### Which of the crystals that contain germanium reaches a wanted effective electron mass

Here I try to find, out of 14 crystals that contain germanium, one whose effective electron mass is 0.52 mₑ within 0.01 mₑ. Each candidate is calculated separately with PBE+D3(BJ) in SIESTA. All structures come from an earlier relaxation with PBEsol.

Earlier calculations provide the minimum direct gap for each candidate, as follows.

```
candidate   structure  minimum direct gap (eV)
Si3Ge3N8         R-3m                      2.8
Na2GeO2    P2_12_12_1                      2.8
SiGeSnN4       P2_1/m                      1.9
SiGe4SnN8          Pm                      1.9
Na4GeO4           P-1                      3.0
Mg2SiGeO6          Cc                      3.8
Ge2SiN4            Pm                      3.1
MgZnGe2O6          R3                      3.1
SiGeSnN4           Pm                      1.8
SiGe3O8          C2/m                      2.0
Si3Ge3N8           C2                      3.2
MgGa2GeN4         I-4                      2.0
Si5GeN8            Pm                      4.2
Ge3SnO8          Immm                      1.0
```

For crystals that contain germanium, a larger minimum direct gap has mostly gone with a larger effective electron mass in earlier results, and this guided my choice. I start with Mg2SiGeO6, whose effective electron mass comes out at 0.43 mₑ. Too low, so next comes Si5GeN8 with a larger minimum direct gap of 4.2 eV, giving 0.52 mₑ. So this crystal is the one I was looking for, found after two runs.